The aim here is to find the strain along [010] under uniaxial stress at which WMoO6 (Pmc2_1) attains a band gap of 1.61 eV, to within 0.02 eV. The answer comes from calculations with rVV10, run in the unnamed plane-wave code. Calculations are available only at the following settings: -0.5, 0, +0.5 and +1 %.

A first calculation at +1 % yields 1.65 eV.

With the extreme setting of the first run giving too high a result, every remaining candidate lay on a single side of it. Of these, +0.5 % was tried next, and the calculation returned 1.55 eV.

No setting met the target. The results at +0.5 % and +1 %, which are neighbouring settings, bracket 1.61 eV, yet neither lies within the tolerance. The closer of the two is +1 %, at 1.65 eV, and a straight-line interpolation between them reaches the target near +0.80 %.